Finding the pressure that gives FeCoNi2 (F-43m) a target volume per atom

We want the volume per atom of FeCoNi2 (F-43m) to come to 11.177 Å³, give or take 0.050 Å³, and we look for the pressure that does this. Each run is an EAM calculation in LAMMPS 22 Jul 2025. We can only run the calculation at the following settings: 0, 3, 6 and 9 GPa.

We begin with 6 GPa, which gives 10.860 Å³. The current value is too low, and since pressure lowers the volume per atom, we choose 0 GPa for the next run. It yields 11.308 Å³.

Fitting a straight line through the last two results gives about 1.8 GPa. The next run is at 3 GPa, as close as we can get, and it gives 11.072 Å³. The settings 0 GPa and 3 GPa are neighbours, and 11.177 Å³ lies between their results. Since neither is close enough, we report 3 GPa as the nearest, with 11.072 Å³. A straight line between the two results would give 11.177 Å³ at about 1.7 GPa.